The question is which of 13 crystals that contain indium has an elastic constant C44 of 10 GPa, within 2 GPa. The elastic constant C44 is calculated for one candidate at a time with PET-OMAD-S in UPET. For each candidate we already have the mean nearest-neighbour distance from earlier calculations:

| candidate | structure | mean nearest-neighbour distance (Å) |
|---|---|---|
| In3BSb4 | P-43m | 2.515 |
| LuInN2 | P3m1 | 2.164 |
| AlGa2In2Sb5 | R3m | 2.686 |
| AlIn3Sb4 | I-42m | 2.728 |
| Sc5InN6 | P-3m1 | 2.240 |
| Na2InPb | F-43m | 3.280 |
| GaInAs2 | P-4m2 | 2.514 |
| In2CuSn2 | I4/mmm | 2.993 |
| InBiS3 | R3c | 2.602 |
| In5Sb2As3 | I-4m2 | 2.700 |
| HfInCu2 | Heusler | 2.736 |
| AlIn6As2P5 | I4mm | 2.612 |
| InBP2 | P3m1 | 2.121 |

Earlier results for crystals that contain indium suggest that a larger mean nearest-neighbour distance usually goes with a lower elastic constant C44, and we use that to guide the choice.

For the first calculation I took LuInN2. The result is 41 GPa. The value is above the target. A crystal with a larger mean nearest-neighbour distance is needed, so I took GaInAs2 (mean nearest-neighbour distance of 2.514 Å), and it gives 38 GPa. This is too high. Going to a larger mean nearest-neighbour distance leads to HfInCu2, at 2.736 Å, which gives 70 GPa. HfInCu2 does not follow the rule of thumb: its result is further from the target. So other factors besides the mean nearest-neighbour distance play a role. Since the result is too high, I moved to a crystal with a larger mean nearest-neighbour distance, namely Na2InPb (3.280 Å), which gives 9 GPa. So this is the one, and the search ends after four runs.